For AsCl3 (R-3), a minimum direct gap of 5.9 eV is wanted, within 0.2 eV. The pressure that gives it is found from G0W0@PBEsol calculations in VASP 6.6.1. Before these calculations, the structures had been relaxed with HSE06+D3. Available settings: 0, 1.5, 3 and 6 GPa. No other settings can be run.

The first run is made at 0 GPa. It gives 6.4 eV. Too high a value was returned by the first run. That run had been made at an extreme setting. For this reason the remaining candidates all lie on one side, and 3 GPa is taken next. The result is 5.3 eV. A straight line through the last two runs reaches the target at about 1.4 GPa. The nearest available setting is 1.5 GPa. It gives 5.6 eV. Between 0 GPa and 1.5 GPa, no further settings are available. The target of 5.9 eV falls between their results, but neither is within the tolerance. The closer value, 5.6 eV, is given by 1.5 GPa. By a straight line between the two results, the target would be reached at about 0.9 GPa.